Among 10 films with (110) faces, we look for an ionisation energy of 9.4 eV, allowing 0.2 eV. Candidates are calculated one after another with PBE0@PBE in GPAW 26.7.0. Before the calculations, the structures were relaxed using PBEsol.

Earlier calculations give the band gap of each candidate, listed below.

| candidate | crystal structure | film | band gap (eV) |
|---|---|---|---|
| ZnSe(110) | zinc blende | 6.0 Å | 3.62 |
| C(110) | diamond | 7.5 Å, H-capped | 3.60 |
| K2PtCl6(110) | Fm-3m | 6.9 Å | 4.27 |
| SiGe(110) | zinc blende | 9.8 Å, H-capped | 2.32 |
| Si2N2O(110) | Cmc2_1 | 14.1 Å | 6.03 |
| Pb2SeS(110) | P2/m | 11.0 Å | 1.87 |
| BaZnF4(110) | Cmc2_1 | 4.0 Å | 8.09 |
| CdF2(110) | fluorite | 21.0 Å | 5.76 |
| BAs(110) | zinc blende | 10.1 Å | 1.79 |
| AlP(110) | zinc blende | 17.4 Å | 2.47 |

In earlier results for films with (110) faces, candidates with a larger band gap were mostly those with a higher ionisation energy. This informs which one we try next. Starting with K2PtCl6(110), we obtain an ionisation energy of 8.5 eV. The value is too low, and Si2N2O(110), having a larger band gap of 6.03 eV, is therefore examined. It gives 8.1 eV. The result for Si2N2O(110) breaks the rule of thumb, a reminder that the band gap is not the only factor. The search continues. Since the value falls short, we try BaZnF4(110), whose band gap is larger at 8.09 eV. It gives 9.3 eV. This is the crystal we were after, which completes the search.